MgH2 (rutile): band gap against thickness of a film with (001) faces

Runs with HSE06@PBE in GPAW are used to find the thickness of a film with (001) faces at which MgH2 (rutile) reaches a band gap of 4.473 eV. A deviation of up to 0.004 eV is accepted. Structure relaxation was done separately, with PBE. We can run at 6, 9, 12 and 15 Å. No other settings are possible.

A run at 6 Å comes first. It gives 4.627 eV.

The first run at an extreme setting gave a value that was too high. This leaves settings on one side only. We therefore try 12 Å. The result is 4.472 eV.

The run at 12 Å gives 4.472 eV, which meets the target of 4.473 eV. The search took two runs.